The task is to find, among 9 crystals of space group Pm-3m that contain oxygen, a crystal whose maximum zone-centre phonon frequency without LO shift is 428.38 cm⁻¹ within 4.00 cm⁻¹. Calculations with HSE06 in the unnamed plane-wave code treat one candidate after another.

Earlier calculations give the bulk modulus of each candidate:

```
candidate  bulk modulus (GPa)
Y3MgO                   73.26
Y3AlO                   88.26
Y3InO                   85.61
Y3GaO                   89.39
Ba3GaO                  34.08
La3GaO                  72.66
La3InO                  70.78
MgSc3O                  90.90
Sc3ZnO                 107.06
```

For crystals of space group Pm-3m that contain oxygen, previous calculations show a trend: the bulk modulus and the maximum zone-centre phonon frequency without LO shift mostly rise together. A higher bulk modulus therefore suggests a higher maximum zone-centre phonon frequency without LO shift.

Starting with Ba3GaO, we obtain a maximum zone-centre phonon frequency without LO shift of 160.52 cm⁻¹. To raise the result, we choose Y3GaO, whose bulk modulus of 89.39 GPa is higher. The calculation gives 430.67 cm⁻¹. That settles the search: this crystal is the one wanted.